At which biaxial strain in the (001) plane does AlN (zinc blende) have a minimum direct gap of 3.831 eV, within 0.020 eV? To be answered by PBE calculations in CP2K 2026.2. Runs are available only at -1.6, -0.8, 0, +0.8 and +1.6 %.

The first calculation, at 0 %, gives 4.061 eV. Above target, direction unknown from one point. Second run at +1.6 % gives 3.844 eV. This is within the tolerance around the target of 3.831 eV, so the search ends here after two runs.